# Reaching a target strain normal to the plane for TiSe (NiAs type) by varying the biaxial strain in the (0001) plane

At which biaxial strain in the (0001) plane does the strain normal to the plane of TiSe (NiAs type) reach 1.2 %, within 0.2 %? We answer this with SevenNet-l3i5 calculations in SevenNet. The calculations are limited to a fixed set of settings, namely -2.4, -1.2, +1.2 and +2.4 %.

Our first run is at +2.4 % and gives -2.3 %. So far the value is too low. Since a crystal that is stretched in a plane usually gets thinner across it, the next run moves to the side that this points to, with +1.2 %, and gives -1.1 %. A linear estimate through the two most recent results points to about -1.1 %. At -1.2 %, the nearest setting available, we get 0.9 %. That moved toward the target without reaching it, so the next run goes further, to -2.4 %, and gives 1.7 %. No available setting works here. The neighbouring settings -2.4 % and -1.2 % bracket the target of 1.2 %, yet both miss it by more than the tolerance. The closest result comes from -1.2 %, at 0.9 %. Drawing a straight line between the two results puts the target at roughly -1.6 %.

The following table brings together each of the runs described above, kept in their original order.

| strain (%) | normal strain (%) |
|---|---|
| 2.4 | -2.3 |
| 1.2 | -1.1 |
| -1.2 | 0.9 |
| -2.4 | 1.7 |